Goal: find the biaxial strain in the (110) plane at which SrF2 (fluorite) has a volume per atom of 15.72 Å³ within 0.03 Å³, using PBEsol calculations in VASP 6.6.1. Sampling is restricted to -1.5, -0.75, 0, +0.75 and +1.5 %, with nothing in between.

First run: 0 %, giving 15.99 Å³. It is known that stretching a crystal usually gives it more volume. With the current value too high, that points to -0.75 %, and the run there gives 15.85 Å³.

By a linear estimate, the target lies at about -1.45 %. Running at the nearest setting, -1.5 %, yields 15.71 Å³. The target of 15.72 Å³ is met within the tolerance, and the search is complete after three runs.